A target density among crystals that contain oxygen

To find a crystal with a density of 5.65 g/cm³, within 0.10 g/cm³, among 12 crystals that contain oxygen, we calculate the density of the candidates one by one, with PBEsol in the unnamed code. For every candidate we already have the mean atomic mass, and the table gives it.

```
candidate,structure,mean atomic mass (u)
TiNbO4,Pc,34
CdPbO3,R-3,74
Sc3BiSe2O4,Amm2,57
HfZnSi2O7,C2,37
SrTaNO2,I4/mcm,63
Pd3TeO6,R3,54
BaScBO3F2,P-62c,35
KLaZrO4,P4/nmm,48
Sr2CuO3,Immm,48
TiSnPb2O6,P2_1/c,68
VSnO4,Pmn2_1,39
LaCrO3,cubic perovskite,48
```

Earlier results for crystals that contain oxygen show that those with a higher mean atomic mass mostly have a higher density, and this guides the choice.

We start with TiSnPb2O6, which gives 8.84 g/cm³. Too high. The next candidate, VSnO4, has a lower mean atomic mass of 39 u and gives 5.33 g/cm³. The value falls short, so we go to Sr2CuO3, whose mean atomic mass of 48 u is higher. We obtain 5.60 g/cm³. This crystal satisfies the requirement, and we can stop after three runs.